Search for a target substitution energy among point defects in crystals that contain lanthanum

Among 10 point defects in crystals that contain lanthanum, a crystal with a substitution energy of 0.51 eV, within 0.10 eV, is sought. Candidates are calculated one after another with MACE-MPA-0, using MACE. Values of the change in volume per atom from earlier calculations are available for all candidates and are collected below.

| candidate | crystal structure | defect | change in volume (%) |
|---|---|---|---|
| Ba2LaTaCu2O8 | P4/mmm | Ag-doped, cell of 28 atoms | 2.21 |
| Li3LaMn2 | P6/mmm | Lu-doped, cell of 36 atoms | -1.23 |
| LaRu3Si2 | P6/mmm | Ba-doped, cell of 54 atoms | 0.56 |
| LaB4C2 | Amm2 | Cl-doped, cell of 28 atoms | 13.90 |
| La2O3 | C2/m | Cl-doped, −2.4% biaxial strain in the (10-10) plane, cell of 40 atoms | 3.58 |
| Ba2LaNbO6 | C2/m | Sc-doped, cell of 40 atoms | -2.50 |
| LaIrGe | I4_1md | Pb-doped, cell of 30 atoms | 2.16 |
| LaY2ScO6 | R3 | Zr-doped, cell of 30 atoms | -1.65 |
| BaLaGaO4 | P2_12_12_1 | Ge-doped, cell of 28 atoms | 0.04 |
| LaNiSi | I4_1md | Zn-doped, −1.5% biaxial strain in the (001) plane, cell of 30 atoms | 0.85 |

For point defects in crystals that contain lanthanum, the substitution energy is mostly higher where the change in volume per atom is larger, according to earlier results. This relation informs the selection. Beginning with Pb-doped LaIrGe, the calculation yields a substitution energy of 0.94 eV. Since the value exceeds the target, the next candidate should have a smaller change in volume per atom. The calculation for Ba-doped LaRu3Si2, whose change in volume per atom is 0.56 %, gives 1.64 eV. Contrary to the rule of thumb, the calculation for Ba-doped LaRu3Si2 moved the result away from the target. The change in volume per atom is thus not all that matters, and further candidates are examined. As the value is too high, a candidate with a smaller change in volume per atom is selected, namely Sc-doped Ba2LaNbO6, with -2.50 %. Its result is -0.44 eV. A straight line through the last two results puts the target at a change in volume per atom of about -1.10 %. Of the remaining candidates, Lu-doped Li3LaMn2 comes closest (-1.23 %), and it gives 0.06 eV. On a linear estimate from the last two results, the target corresponds to a change in volume per atom of about -0.09 %. The nearest remaining candidate is Ge-doped BaLaGaO4, with 0.04 %. It gives 0.54 eV. This satisfies the tolerance, so the crystal is the one sought. The search required five runs in total.